At which strain along [010] under uniaxial stress does the density of states near the Fermi level of NbRh (Pmma) reach 0.987 states/eV per atom, within 0.004 states/eV per atom? To answer this I ran calculations with PBE in CP2K. All structures had first been relaxed with r2SCAN, and the calculations were made on those. The calculations can only be carried out at -2, -1, 0, +1 and +2 %, so the answer is limited to these settings.

I began at 0 %, which gave 1.008 states/eV per atom. This value is too high. As one run does not show which way to go, I tried −2 % next, which gave 0.969 states/eV per atom. Drawing a straight line through the last two results, one arrives at about −1.1 %. The closest setting available is −1 %, and it gave 0.986 states/eV per atom. As this is within the tolerance, no further runs were needed. The search took three runs in total.